The lattice parameter a of W2MoSe3S3 (single layer) as a function of share of S replaced by Te, with a search for a target value

Here I determine, with PET-OMAD-S calculations in UPET, the share of S replaced by Te at which W2MoSe3S3 (single layer) has a lattice parameter a of 3.2129 Å within 0.0090 Å. I could only run the calculations at 0, 33.3, 66.7 and 100 %.

The first run, at 100 %, gives 3.3810 Å. At the extreme setting used first, the computed value is too high. The remaining settings lie on a single side, and 66.7 % is taken next. It gives 3.3162 Å.

A linear estimate from the last two runs puts the target near 14 %, so I run at 0 %, the closest available setting. It gives 3.2096 Å. With this, the search is done. The result is within the tolerance, and it took three runs.